**Which biaxial strain in the (001) plane gives Hf5Co4Ni (P4/mmm) the density we want**

What biaxial strain in the (001) plane puts the density of Hf5Co4Ni (P4/mmm) at 12.220 g/cm³? Within 0.020 g/cm³ is good enough. We try settings one by one with PET-OMat-S in UPET 0.3.1. Runs are possible at 0, +1, +2 and +3 %. That's the full list.

The first run is at 0 %, and it gives 12.497 g/cm³. Right now we are too high. Here is the physics: stretching a crystal usually lowers its density. That points to +1 %. The result is 12.375 g/cm³. Draw a straight line through the last two runs. It hits the target at about +2.3 %. The nearest setting we can use is +2 %. There we get 12.260 g/cm³. Still short of the target. We go further, to +3 %. There it's 12.152 g/cm³. We cannot meet the target of 12.220 g/cm³ with any setting. The two neighbours +2 % and +3 % bracket it. Each one misses. The closer one is +2 %, at 12.260 g/cm³. Straight-line interpolation gives about +2.4 %.